We looked for the pressure at which the volume per atom of AuBiH4 (Cmmm) comes to 11.6 Å³, allowing a tolerance of 0.1 Å³. Each run used LDA in VASP 6.6.1. Bear in mind that we can only look at 0, 1.5, 3, 4.5 and 6 GPa, since those are the settings for which runs can be done here.

Starting from 0 GPa, the first result is 12.4 Å³. The value so far is too high. Since pressure lowers the volume per atom, the next setting to try is 1.5 GPa, which gives 12.1 Å³. From the last two runs, a linear estimate places the target at about 4.0 GPa. At 4.5 GPa, the closest available setting, the result is 11.3 Å³. A straight line through the last two runs reaches the target at about 3.4 GPa. The nearest available setting is 3 GPa, which gives 11.6 Å³. This is within the tolerance of the target, so the search stops here after four runs.

For reference, here are the runs from this entry in the order in which they were done.

```
pressure (GPa)	volume per atom (Å³)
0	12.4
1.5	12.1
4.5	11.3
3	11.6
```